We look for the pressure that brings the mean nearest-neighbour distance of ZrCl4 (P2/c) to 2.394 Å, to within 0.001 Å, with PBE+D2 calculations run in ABINIT. The available settings are 0, 1.5, 3 and 6 GPa, and no others.

A first calculation at 0 GPa yields 2.402 Å. The value so far is too high. Since pressure usually brings the atoms closer together, the next setting is 3 GPa, which gives 2.386 Å. From a straight line through the last two points, the target lies at about 1.5 GPa. At 1.5 GPa, the nearest available setting, the run gives 2.393 Å. That meets the target 2.394 Å within the tolerance. Search complete after three runs.

All runs described above appear below in the order in which they were carried out.

| pressure (GPa) | mean nearest-neighbour distance (Å) |
|---|---|
| 0 | 2.402 |
| 3 | 2.386 |
| 1.5 | 2.393 |